At which pressure does the density of SiSn3C2 (P3m1) reach 6.370 g/cm³, within 0.030 g/cm³? We answer this with rVV10 calculations in VASP. The choice of settings is limited to 0, 2, 4 and 8 GPa.

A first run at 0 GPa returns 5.720 g/cm³.

So far the result is too low. We know that pressure raises the density. This points to 4 GPa as the next setting, which gives 6.111 g/cm³.

A straight line through the last two points hits the target at about 6.6 GPa. At 8 GPa, the closest available, we obtain 6.383 g/cm³.

This falls within the tolerance. The search is complete after three runs.